Lattice parameter c of Sn2SeS3 (P3m1) as a function of pressure

This record follows a search for the pressure that brings the lattice parameter c of Sn2SeS3 (P3m1) to 11.46 Å, within 0.02 Å. All runs used PBE+D3(BJ) in the unnamed code. Results can be looked up for the settings 0, 0.5, 1 and 1.5 GPa, but not for any intermediate setting.

We start at 0 GPa, which gives 11.73 Å. The value so far is too high. Since pressure usually shortens the lattice parameters, the next run moves to 0.5 GPa, which gives 11.58 Å. A straight line through the last two runs reaches the target at about 0.90 GPa. The nearest setting available is 1 GPa, which gives 11.46 Å. That is close enough to the target of 11.46 Å, and the search ends after three runs.